The task is to find, among 8 crystals that contain indium, a crystal whose effective hole mass is 0.431 mₑ within 0.070 mₑ. Calculations with revPBE in VASP treat one candidate after another. Before these calculations, the crystal structures had been relaxed with PBEsol.

Earlier calculations give the band gap of each candidate:

```
candidate     structure  band gap (eV)
ScInSiGeO7           P1          3.536
Sc2Zn2AlInO8         Cm          2.131
Sc2GaIn2N5          R3m          1.061
AlGaIn2O6            R3          2.314
AlGaInAs3            Pm          0.514
AlGaInB5N8           Pm          2.598
AlGaInAs3            Pc          0.596
GaInO3               Cm          1.318
```

For crystals that contain indium, previous calculations show a trend: the band gap and the effective hole mass mostly rise together. A larger band gap therefore suggests a larger effective hole mass.

1. Starting with AlGaIn2O6, we obtain an effective hole mass of 1.727 mₑ.
2. The last value is too high. A smaller band gap points to AlGaInAs3 (Pc), at 0.596 eV, which gives 0.108 mₑ.
3. The last two results, joined by a straight line, reach the target at a band gap of about 0.939 eV. Next comes Sc2GaIn2N5, the closest left at 1.061 eV, which gives 0.459 mₑ.

The search stops here, since this crystal meets the requirement. It took three runs.